### Finding the pressure that gives ZrNCl (R-3m) a chosen lattice parameter a

This search looks for the pressure that gives ZrNCl (R-3m) a lattice parameter a of 3.566 Å, to within 0.002 Å. Each run is a PBE+D3(BJ) calculation in VASP 6.6.1. Calculations are available only at 0, 1.5, 3 and 4.5 GPa.

The first run is made at 0 GPa. The result is 3.602 Å. The last result was too high. In general, pressure usually shortens the lattice parameters. This led to 3 GPa as the next setting, with a result of 3.576 Å. A straight line through the last two runs reaches the target at about 4.2 GPa. The nearest available setting is 4.5 GPa. It gives 3.565 Å. This is close enough to the target. The search took three runs in all.

Each run described above is listed below. The rows follow the order of the runs.

\begin{tabular}{lr}
\hline
pressure (GPa) & a (Å) \\
\hline
0 & 3.602 \\
3 & 3.576 \\
4.5 & 3.565 \\
\hline
\end{tabular}